At which strain along [110] under uniaxial stress does the volume per atom of GaIn3P4 (P-43m) reach 24.488 Å³, within 0.020 Å³? Calculations with PET-OMat-S in UPET 0.3.1 answer the question. Calculations are available only at -3.6, -2.4, -1.2 and 0 %.

The first run, at 0 %, gives 24.960 Å³. So far the value is too high. It is known that stretching a crystal usually gives it more volume, and this points to -2.4 % as the next setting. The calculation there gives 24.658 Å³.

Drawing a straight line through the last two results puts the target near -3.8 %. The run is made at -3.6 %, the nearest available setting, and gives 24.495 Å³. Since the value is now within the tolerance, no further runs are needed. The search took three runs in all.